### Protocol: selecting one of the crystals that contain aluminium by its maximum zone-centre phonon frequency without LO shift

Which of 10 crystals that contain aluminium has a maximum zone-centre phonon frequency without LO shift of 716.2 cm⁻¹, within 20.0 cm⁻¹? I calculate the maximum zone-centre phonon frequency without LO shift candidate by candidate with SevenNet-l3i5+D3(BJ) in SevenNet 0.13.0. From earlier calculations I already have the bulk modulus for every candidate:

| candidate | structure | bulk modulus (GPa) |
|---|---|---|
| AlInCdO4 | R3m | 157.2 |
| Al4TeSeS2 | P3m1 | 26.4 |
| Al2CS | R3m | 112.3 |
| Zn2Al2Se5 | P-3m1 | 37.7 |
| AlGaIn6N8 | Pm | 140.5 |
| AlAs | wurtzite | 73.3 |
| ScAlCu2O4 | P2/m | 158.7 |
| AlGaSbAs | R3m | 62.7 |
| YSc2AlO6 | P-6m2 | 165.4 |
| AlGa2As3N6 | Cm | 94.2 |

In earlier results for crystals that contain aluminium, the ones with a higher bulk modulus have mostly shown a higher maximum zone-centre phonon frequency without LO shift. This guides which candidate I try next.

My first calculation is for AlGaSbAs. It gives 311.9 cm⁻¹. The last value is too low. I continue with ScAlCu2O4, whose bulk modulus of 158.7 GPa is higher, and get 719.2 cm⁻¹. The result is close enough to 716.2 cm⁻¹, so this crystal is my answer.